Setting the mean nearest-neighbour distance of C (single layer) through the biaxial strain in its plane

This section finds the biaxial strain in its plane that gives C (single layer) a mean nearest-neighbour distance of 1.427 Å. The tolerance is 0.004 Å. Tersoff calculations in LAMMPS 22 Jul 2025 are used. Calculations can be done at -3, -1.5, 0, +1.5 and +3 % only.

The search begins at 0 %, which gives 1.439 Å. The current result is too high. It is known that stretching a crystal usually moves its atoms apart. This points to −3 %, which gives 1.396 Å.

From a straight line through the last two points, the target lies at about −0.8 %. The run at −1.5 % gives 1.417 Å. The target of 1.427 Å lies between the results for −1.5 % and 0 %, which are neighbouring settings. Neither result is within the tolerance. The closest is −1.5 %, with 1.417 Å. A straight line between the two results reaches the target at about −0.8 %.